Among 13 films that contain yttrium, one with an electron affinity of 2.45 eV within 0.06 eV is the goal. We compute the electron affinity candidate by candidate with PBEsol in GPAW. Earlier calculations give the band gap of each candidate, as the table below lists.

```
candidate        crystal structure                    film  band gap (eV)
YScAlN3(11-20)                P3m1                   8.0 Å           0.69
LuYO3(11-20)              P6_3/mmc                   3.6 Å           3.10
Y2AlInN4(11-20)               P3m1                   7.2 Å           1.23
YCuSO(11-20)                   R3m                   5.7 Å           1.45
YScInN3(110)                  I4mm                   7.0 Å           0.90
YAlN2(11-20)                  P3m1                   6.9 Å           1.65
YCuO2(11-20)                  R-3m                   5.3 Å           1.65
Y4TeSeC2(11-20)                  –  7 Å, Te at the surface           0.66
YScN2(010)                    C2/m                   5.0 Å           0.21
YN(001)                  rock salt                   7.3 Å           0.23
Y3Si2I(11-20)                P-3m1                   4.1 Å           0.39
YTlBr4(010)                   Cmmm                  10.5 Å           3.04
RbYCdAs2(010)               Cmc2_1                   7.5 Å           0.49
```

Among films that contain yttrium, a larger band gap mostly goes with a smaller electron affinity, as earlier results show. The search uses this to pick candidates.

First in line is YScN2(010), with a calculated electron affinity of 2.92 eV. Too high, so we pick a crystal with a larger band gap. The choice is Y2AlInN4(11-20), at 1.23 eV, which gives 2.59 eV. Since the value is too high, the search moves to YCuSO(11-20), whose band gap is larger at 1.45 eV. Its result is 2.44 eV. With this result, the search has found the crystal it looks for.